### Search for a target minimum direct gap among crystals that contain aluminium

Calculations with rSCAN in GPAW were used to find which of 10 crystals that contain aluminium has a minimum direct gap of 2.25 eV, within 0.09 eV. We calculated one candidate at a time. All structures were first relaxed with PBE, a method other than the one used here. The table below gives the known mean atomic mass for each candidate.

| candidate | mean atomic mass (u) |
|---|---|
| Al3Ga3Bi2Sb3As (Cm) | 95.7 |
| Al2GaInO6 (R3) | 33.5 |
| Al3As2P (P3m1) | 43.6 |
| GaAlAs2 (P-4m2) | 61.6 |
| InAlN2 (P3m1) | 42.5 |
| Al4AsP3 (P-43m) | 34.5 |
| AlAgTeSe (Cc) | 85.4 |
| ScAlN2 (P3m1) | 25.0 |
| Al2AsP (P-4m2) | 40.0 |
| Al4GaAs2P3 (Imm2) | 42.0 |

Among crystals that contain aluminium, a higher mean atomic mass mostly goes with a smaller minimum direct gap, according to earlier results. We use this to guide the search.

The first candidate was Al3Ga3Bi2Sb3As, with a minimum direct gap of 0.29 eV.

The last result fell short of the target. We therefore moved to a lower mean atomic mass and calculated Al3As2P (43.6 u), obtaining 2.53 eV.

The value was too high. The next candidate, GaAlAs2, has a higher mean atomic mass of 61.6 u, and it gave 1.31 eV.

After three runs, no candidate met the search criterion. The values obtained, together with the selection rule, place the mean atomic mass of the sought crystal between 43.6 u and 61.6 u. No remaining untested crystal has a mean atomic mass in that range. The nearest value, 2.53 eV, was obtained for Al3As2P.